Using MACE-MPA-0 in MACE, the maximum zone-centre phonon frequency without LO shift is calculated for candidates from 14 crystals that contain gallium in turn until one lies within 20 cm⁻¹ of 305 cm⁻¹. Earlier calculations give the mean nearest-neighbour distance for every candidate, as shown in the following table.

```
candidate     structure  mean nearest-neighbour distance (Å)
LaAlGa2O6            R3                                1.994
Mg3GaInO6           R3m                                1.994
AlGaBAs3         C222_1                                2.258
ScGa3B4O12          R32                                1.513
Al3Ga2Sb4As        Imm2                                2.631
Al2Ga5As5P2         R3m                                2.440
GaFe4Os2Sn         Amm2                                2.543
GaAuS2            I-42d                                2.376
GaIn2W2C           Amm2                                2.498
GaAlN2           P4/mmm                                2.082
MgZnGa4O8         F-43m                                2.003
GaIn4N5            R-3m                                2.294
TbZn2Ga         Heusler                                2.877
LaGa3        Cu3Au type                                3.161
```

The candidates are crystals that contain gallium. For such crystals that contain gallium, earlier results link a larger mean nearest-neighbour distance with a lower maximum zone-centre phonon frequency without LO shift in most cases. The choice relies on this link.

The first candidate is GaIn2W2C, with a maximum zone-centre phonon frequency without LO shift of 399 cm⁻¹. The value exceeds the target, so the search moves to a larger mean nearest-neighbour distance. Al3Ga2Sb4As, at 2.631 Å, gives 302 cm⁻¹. The value falls inside the tolerance. This is the crystal the search was for.